The Young's modulus across crystals of space group F222 and the search for a target value

Among 8 crystals of space group F222, we look for a Young's modulus of 52.40 GPa, within 8.00 GPa, and run PBE in the unnamed plane-wave code on one candidate at a time. The following table collects the formation energy of the candidates, taken from earlier calculations.

| candidate | formation energy (eV/atom) |
|---|---|
| HfTiSi2Ge2 | −0.440 |
| ZnCdSb4 | 0.005 |
| ZrTiSi2Ge2 | −0.477 |
| Sc2Ta2GaAs | −0.512 |
| TiTaSi2Ge2 | −0.397 |
| ZnCdAs4 | −0.090 |
| ZnCdP4 | −0.163 |
| TiNbSi2Ge2 | −0.451 |

Earlier results for crystals of space group F222 show that those with a higher formation energy mostly have a lower Young's modulus. This guides the choice of candidates.

We begin with HfTiSi2Ge2, which gives 224.53 GPa. Since the value lies above the target, we choose a higher formation energy and calculate ZnCdAs4 (−0.090 eV/atom), which gives 56.83 GPa. The search ends with ZnCdAs4, at 56.83 GPa, after two runs.